The question is at what strain along [1-100] under uniaxial stress the transverse strain of Al3SbAs2 (P3m1) reaches −0.394 %, to within 0.040 %. It is answered by calculations with PBEsol in VASP 6.6.1. Runs can only be done at -1.5, -0.75, +0.75 and +1.5 %. Nothing in between is available.

At +0.75 % the calculation returns −0.186 %. Current result too high. Physically, a crystal that is stretched in one direction usually shrinks across it. That points towards +1.5 %, which returns −0.369 %. This meets the target of −0.394 % to within the tolerance, and the search ends.